### Biaxial strain in the (001) plane required for a target density in Cs2RbAsBr6 (Fm-3m)

The aim is the biaxial strain in the (001) plane at which Cs2RbAsBr6 (Fm-3m) has a density of 3.76 g/cm³, within 0.01 g/cm³. Runs with PBEsol in VASP are used to find it. The available settings are limited to 0, +0.5, +1 and +1.5 %.

Starting at 0 % gives a value of 3.86 g/cm³. It is known that stretching a crystal usually lowers its density. The value so far being too high, +0.5 % was chosen next and gave 3.83 g/cm³. By a straight line through the two latest values, the target lies at about +1.67 %. At +1.5 %, the nearest setting, the result is 3.76 g/cm³. The target of 3.76 g/cm³ is met within the tolerance, and the search is complete.